## Finding the pressure that gives Li3Ag2F5 (I4/mmm) the change in volume per atom I want

To find the pressure at which Li3Ag2F5 (I4/mmm) has a change in volume per atom of -2.020 % (within 0.200 %), I ran a series of PBEsol calculations with VASP 6.6.1. We can run the calculation at 1.5, 3, 4.5 and 6 GPa and at no other setting.

The search begins at 3 GPa, which gives -3.766 %. That is lower than wanted. To find out in which direction to move, a second run was done at 6 GPa, with the result -6.839 %. Following a linear estimate based on the last two runs, the target lies near 1.3 GPa. The nearest available choice, 1.5 GPa, gives -2.029 %. That falls within the tolerance, so no further runs are needed.

Putting the runs together in the order they were made gives the following table.

| pressure (GPa) | change in volume (%) |
|---|---|
| 3 | -3.766 |
| 6 | -6.839 |
| 1.5 | -2.029 |